Candidates are 12 crystals that contain hafnium. Want formation energy at -3.5235 eV/atom, within 0.1000 eV/atom. PBEsol in VASP 6.6.1, one at a time.

Mean atomic mass for all candidates, known beforehand:

| candidate | structure | mean atomic mass (u) |
|---|---|---|
| HfTa2V2C5 | Immm | 70 |
| Sr3HfTiSnO9 | Amm2 | 50 |
| HfTi2MoO8 | C2/m | 42 |
| HfCdFe2Re2 | Pm | 129 |
| Zr2HfSiN2 | Amm2 | 70 |
| ScHfV2Al4Sb4 | C222 | 77 |
| HfVMo2 | P2/m | 105 |
| HfTaSi3Ge | Cm | 86 |
| CeHfO4 | C2/c | 64 |
| Ba2Hf2SiCl5 | Immm | 84 |
| HfVFe2 | Heusler | 85 |
| HfW3Si6Ge2 | Cm | 87 |

Among crystals that contain hafnium, earlier results link a higher mean atomic mass to a higher formation energy in most cases. The choice follows this. HfCdFe2Re2 first. Result: 0.0037 eV/atom. Too high. Next comes CeHfO4, whose mean atomic mass is lower at 64 u. Its result is -3.5535 eV/atom. This is the one. We stop here.